Target: a formation energy of −0.2760 eV/atom for Nb4N5 (I4/m), to within 0.0500 eV/atom. Variable: share of N replaced by C. Calculations: PBE, ABINIT. Calculations are available only at 0, 20, 60, 80 and 100 %.

Starting at 0 %, the value obtained is −1.0747 eV/atom. The value from the first run, taken at the outermost setting, was too low. This left one side of the range open, and 20 % was tried next, with the result −0.8789 eV/atom. A straight line through the last two results puts the target near 82 %. At 80 %, the nearest setting available, the value is −0.2957 eV/atom. This meets the target within the tolerance. No further runs were made.

Runs are tabulated below in the sequence in which they were performed.

| share replaced (%) | formation energy (eV/atom) |
|---|---|
| 0 | −1.0747 |
| 20 | −0.8789 |
| 80 | −0.2957 |